To determine the share of Cs replaced by K at which Cs2TiAg2Te4 (P4_2/mcm) attains a band gap of 0.91 eV, within 0.01 eV, a series of PBEsol calculations was carried out in SIESTA. All calculations start from geometries that had been relaxed with r2SCAN. Only the settings 0, 25, 50, 75 and 100 % can be examined, as the runs are restricted to these values.

A first run at 25 % produces 1.03 eV. The value is too high, but the direction of the required change is not yet known. A calculation at 50 % gives 1.00 eV. A further step in the same direction, to 75 %, yields 0.92 eV. This lies within the tolerance, and the search ended there.